## Locating the share of N replaced by C at which TaNbAl2N4O2 (P1) attains a target lattice parameter a

The target is a lattice parameter a of 5.49 Å ± 0.01 Å for TaNbAl2N4O2 (P1). The share of N replaced by C is varied and each setting is evaluated with PBE in the unnamed code. Calculations are available only at the following settings: 0, 6.25, 12.5 and 25 %.

The first run, at 12.5 %, gives 5.52 Å. The value exceeds the target, and the direction of change is not yet known. A run at 6.25 % gives 5.49 Å. The setting 6.25 % yields 5.49 Å, which satisfies the target of 5.49 Å. Two runs were needed.